# A search among crystals of four elements for a chosen maximum zone-centre phonon frequency without LO shift

I sought, among 10 crystals of four elements, a crystal with a maximum zone-centre phonon frequency without LO shift of 526.2 cm⁻¹ within 10.0 cm⁻¹. The maximum zone-centre phonon frequency without LO shift was computed with MACE-MPA-0 in MACE 0.3.16, one candidate at a time. For each candidate I already have the mean nearest-neighbour distance from previous calculations, which the following table lists.

```
candidate	structure	mean nearest-neighbour distance (Å)
MnNi4Pd2Pt	Pmmm	2.608
NaCa2Nb3O10	P4/mmm	2.086
ScInGeSe4	I-4m2	2.747
KZr2BiSe6	P4/mmm	2.814
TaNbCo8Mo2	P3m1	2.469
Hf2TiWN4	P2/m	2.186
YScIn2N4	R-3m	2.345
TiWMoSi3	Amm2	2.626
Ti2TaSi4Ge2	C222	2.553
TiVSiC	R3m	2.199
```

For crystals of four elements, previous results indicate that the maximum zone-centre phonon frequency without LO shift is mostly lower when the mean nearest-neighbour distance is larger. This tells me which candidate to take next.

For TaNbCo8Mo2, the first candidate, I obtain 326.5 cm⁻¹.

As the value is too low, I went on to TiVSiC, whose mean nearest-neighbour distance of 2.199 Å is smaller. The calculation gives 521.4 cm⁻¹.

I stop here, since this crystal meets the target of 526.2 cm⁻¹.